Value of biaxial strain in the (001) plane giving a required mean nearest-neighbour distance for MgZnO2 (P-4m2)

At which biaxial strain in the (001) plane does the mean nearest-neighbour distance of MgZnO2 (P-4m2) reach 1.999 Å, within 0.001 Å? Calculations with PBE in VASP answer this. The available settings are limited to -2, -1, 0, +1 and +2 %.

The search starts at 0 %, with a result of 1.991 Å.
The value so far is too low. Since stretching a crystal usually moves its atoms apart, the next run uses +2 %, which gives 1.999 Å.
The result is within the tolerance, and the search stops.